# Finding the share of Co replaced by Ni that gave Co3RhRu (Cm) a set lattice parameter a

The question was at which share of Co replaced by Ni the lattice parameter a of Co3RhRu (Cm) came to 8.0514 Å, within 0.0100 Å. This was answered by r2SCAN calculations in VASP 6.6.1. The runs were limited to 0, 33.3, 66.7 and 100 %. No other settings were possible.

Run 1 was made at 100 % and gave 7.9958 Å.

The result of the first run, made at an end of the range of settings, was too low. That left only the settings on one side. 33.3 % was tried next and gave 8.0547 Å.

This result was close enough to the target of 8.0514 Å, within the tolerance, and the search was finished.